Among 10 crystals that contain antimony, one with an effective hole mass of 0.40 mₑ (tolerance 0.01 mₑ) is sought. Each candidate is calculated in turn at the r2SCAN level in VASP. Values of minimum direct gap for each candidate, from earlier calculations, are listed below.

| candidate | structure | minimum direct gap (eV) |
|---|---|---|
| Al4Sb2AsP | Pm | 0.8 |
| B3SbAsP | Imm2 | 0.7 |
| Al2GaInSbAs3 | P1 | 0.8 |
| Al4GaSb5 | Imm2 | 1.5 |
| Y2Mg3Sb4 | P-43m | 1.8 |
| Ga5SbAs3P | Cm | 0.8 |
| GaSb | zinc blende | 0.4 |
| K2AuSbCl6 | Fm-3m | 1.7 |
| GaBSbAs | R3m | 1.1 |
| Cs2LiSbI6 | Fm-3m | 2.4 |

In earlier results for crystals that contain antimony, minimum direct gap and effective hole mass mostly increase together. Candidates are chosen accordingly.

K2AuSbCl6 is calculated first and gives 0.29 mₑ. Since the value is below the target, Y2Mg3Sb4 is chosen next for its larger minimum direct gap of 1.8 eV. It yields 0.40 mₑ. The crystal therefore matches the target, and no further candidates are needed.